At which biaxial strain in the (001) plane does the volume per atom of SiGeO4 (P2/c) reach 8.58 Å³, within 0.02 Å³? We answer this with PBE calculations in VASP. Calculations are available only at -1, 0, +1 and +2 %.

A first calculation at 0 % returns 8.69 Å³. -1 % is chosen next because the value is too high and stretching a crystal usually gives it more volume. This run gives 8.57 Å³. The result is close enough to the target of 8.58 Å³, so no further runs are needed. By interpolation, the setting for exactly 8.58 Å³ is about -0.92 %.